## Tuning the Drude plasma energy of AlRu (CsCl type) by biaxial strain in the (111) plane

Using Quantum ESPRESSO with PBEsol, we change the biaxial strain in the (111) plane for AlRu (CsCl type) until its Drude plasma energy lies within 0.010 eV of 7.975 eV. No setting other than -2.25, -1.5, -0.75 and 0 % can be run.

Starting point: 0 %, giving 7.894 eV. The first run used an end setting of the range and its result was too low, so only settings on one side remain. The next is -1.5 %, which gives 8.050 eV. A straight line through the last two runs reaches the target near -0.78 %. The nearest available setting is -0.75 %, which gives 7.977 eV. At -0.75 % the result, 7.977 eV, is close enough to 7.975 eV. The search took three runs.